Question: which of 9 crystals of space group P4mm has an elastic constant C11 of 83 GPa, within 10 GPa? The elastic constant C11 is calculated with PET-OMAD-S in UPET, one candidate at a time. For each candidate, the mean nearest-neighbour distance from earlier calculations is as follows.

```
candidate   mean nearest-neighbour distance (Å)
SrMg2AsP                                  2.632
Ti2CuAg                                   2.661
K2Ca2SbAs                                 3.129
Ti2Ge2SeS                                 2.591
Cu3Ag3Sn2                                 2.725
Al3NiPtRh                                 2.544
ScAl2InN4                                 2.013
BaScAg2Sb4                                2.978
MgZrOs2C4                                 1.775
```

Earlier results for crystals of space group P4mm show that those with a larger mean nearest-neighbour distance mostly have a lower elastic constant C11. This guides the choice of candidates.

Ti2Ge2SeS is taken first. Result: 201 GPa. Too high. Moving to a larger mean nearest-neighbour distance, BaScAg2Sb4 (2.978 Å) is calculated next and gives 81 GPa. This meets the target within the tolerance, and the search among the crystals ends here.